The aim is to find the pressure at which GaIn2Sb2As (P3m1) has a mean nearest-neighbour distance of 2.585 Å, within 0.004 Å. The runs were made with PET-OMat-S+D3(BJ) in UPET. For this question the available settings are 0, 1.5, 3, 4.5 and 6 GPa. No other values can be computed.

The result of the first run, at 4.5 GPa, is 2.592 Å. It is known that pressure usually brings the atoms closer together. As the value obtained so far is too high, the search moves to 6 GPa, and the result there is 2.574 Å. Between 4.5 GPa and 6 GPa, two neighbouring settings, the result passes the target of 2.585 Å, yet neither run lands within the tolerance. The best available setting is 4.5 GPa, which gives 2.592 Å. Joining the two results with a straight line suggests about 5.1 GPa.